We want to find the isotropic strain at which Mg2Ge (antifluorite) has a pressure of -1.74 GPa, give or take 0.10 GPa. To get there we run PBEsol calculations in the unnamed plane-wave code. The list of possible settings is short: -3, -2.5, -2, -1.5, -0.5, +0.5, +1, +1.5, +2, +2.5 and +3 %. Nothing outside that list can be run.

Starting at +2.5 %, we get -3.33 GPa. Here the physics tells us where to go: compressing the lattice raises the pressure. Our value is too low, so we step to +0.5 % and get -0.76 GPa. Now the target is bracketed by +0.5 % and +2.5 %. The next run is at +1.5 %, in between, and it gives -2.14 GPa. A straight line through the last two runs reaches the target at about +1.21 %. The nearest setting we can use is +1 %, and it gives -1.47 GPa. No setting hits the target here. The neighbours +1 % and +1.5 % bracket -1.74 GPa, yet both miss by more than the tolerance. The nearest result comes from +1 %, at -1.47 GPa, and a straight line between the two puts the crossing near +1.20 %.